## Pressure as a control on the mean nearest-neighbour distance of HfTa2SiC2 (P-3m1)

I sought the pressure at which the mean nearest-neighbour distance of HfTa2SiC2 (P-3m1) comes to 2.2676 Å with a tolerance of 0.0010 Å, running PBEsol calculations in Quantum ESPRESSO at several settings. Calculations are available only at the following settings: 0, 2.5, 5 and 10 GPa.

The first run, at 0 GPa, gives 2.2784 Å.

It is known that pressure usually brings the atoms closer together. With the current value too high, this points me towards 2.5 GPa, where the result is 2.2716 Å.

The straight line through the previous two results meets the target near 4.0 GPa. I chose 5 GPa as the closest setting and obtained 2.2652 Å.

Between 2.5 GPa and 5 GPa, which are adjacent among the available settings, the result passes through 2.2676 Å, but neither setting gives a value within the tolerance. I therefore report 5 GPa as the closest, with 2.2652 Å. Linear interpolation places the target at about 4.1 GPa.